This search aims to find the biaxial strain in the (0001) plane at which TiWN (P31m) attains a density of 11.31 g/cm³, to within 0.03 g/cm³, using PBE calculations in GPAW 26.7.0. Runs were possible at -2.4, -1.2, 0, +1.2 and +2.4 % and at no other settings, which limits the question to these points.

We begin at 0 %, which yields 11.15 g/cm³. The value so far was too low. Because stretching a crystal usually lowers its density, the next run used −2.4 %, which gave 11.45 g/cm³. Following a linear estimate of about −1.3 % from the last two runs, we take the closest available setting, −1.2 %, which gives 11.30 g/cm³. This lies within the tolerance, so the search ends here.